Looking through crystals of four elements for the right maximum zone-centre phonon frequency without LO shift

My goal was to find, among 11 crystals of four elements, one whose maximum zone-centre phonon frequency without LO shift comes to 359 cm⁻¹ within 20 cm⁻¹. I ran MACE-MPA-0 calculations in MACE 0.3.16 for one candidate at a time. The table below gives the mean atomic mass of each candidate, known before the search.

| candidate | structure | mean atomic mass (u) |
|---|---|---|
| CaMnSnO4 | Imma | 39.67 |
| Ca2TiRuO6 | Pmm2 | 32.51 |
| CsMg4As2P | P4/mmm | 51.37 |
| InAgSeO | P3m1 | 79.42 |
| Li3NbGa3O8 | R-3m | 30.06 |
| FeNi4Pd2Pt | P4mm | 87.32 |
| Mg3Zn2GeO6 | P3m1 | 31.02 |
| Y2C2N4O | C2/c | 30.43 |
| CdHgSbCl | P3m1 | 117.55 |
| V4Ni4Si3Ge | Pm | 49.62 |
| Mn5Co3NiPt | P4mm | 70.53 |

The choice was guided by earlier results on crystals of four elements: those with a higher mean atomic mass mostly have a lower maximum zone-centre phonon frequency without LO shift. For Y2C2N4O, my first calculation, I got 2041 cm⁻¹. That was too high. I tried CdHgSbCl next, with a mean atomic mass of 117.55 u, which is higher, and found 160 cm⁻¹. As the last result was too low, the search moved to a lower mean atomic mass and took FeNi4Pd2Pt (87.32 u), giving 243 cm⁻¹. Joining the last two results with a straight line, I expected the target at a mean atomic mass of roughly 45.07 u. So I took V4Ni4Si3Ge (49.62 u) and got 369 cm⁻¹. That makes this the crystal I was after, matching 359 cm⁻¹ closely enough.